### Tuning the volume per atom of Pt (fcc) by share of Pt replaced by Ru

For Pt (fcc), the share of Pt replaced by Ru that gives a volume per atom of 13.86 Å³, within 0.08 Å³, is sought with LDA calculations in GPAW. The search is limited to runs at 0, 25, 50, 75 and 100 %.

A first calculation at 25 % yields 14.28 Å³. Too high so far. With a single run the direction is unknown, so 75 % is tried next: 13.41 Å³. A straight line through the last two runs reaches the target at about 49 %. The nearest available setting, 50 %, gives 13.84 Å³. The result lies within tolerance, and the search is complete after three runs.